Identifying a crystal with a target minimum direct gap among crystals of space group I-4m2

We sought, among 11 crystals of space group I-4m2, a crystal with a minimum direct gap of 1.956 eV to within 0.200 eV. Candidates were calculated one after another with HSE06@PBE using GPAW. Prior to these calculations, the geometries were relaxed with PBEsol. For all candidates, the mean atomic mass is known in advance, as listed below.

```
candidate    mean atomic mass (u)
MgZn2SeS2                    49.7
Cd3SeS2                      80.1
ZrHfSiGeO8                   41.5
Mg3ZnCd4Te8                 100.5
MgZn2Se3                     65.3
KLiZnS2                      35.1
SiGe5                        65.2
Mg2ZnTe3                     82.8
Mg3Se2S                      43.8
HfSi2SnO8                    40.1
CsAlF4                       39.3
```

For crystals of space group I-4m2, earlier results indicate that the minimum direct gap is mostly smaller where the mean atomic mass is higher. The search made use of this relation.

The search started with ZrHfSiGeO8, whose minimum direct gap comes out as 6.886 eV.

As the result exceeds the target, we turned to a crystal with a higher mean atomic mass, namely Mg2ZnTe3 (82.8 u), which yields 2.627 eV.

With the value above the target, the search moved to Mg3ZnCd4Te8, a crystal with a higher mean atomic mass (100.5 u), which gives 2.022 eV.

This agrees with the target of 1.956 eV within the tolerance, so this crystal is the one sought, identified after three runs.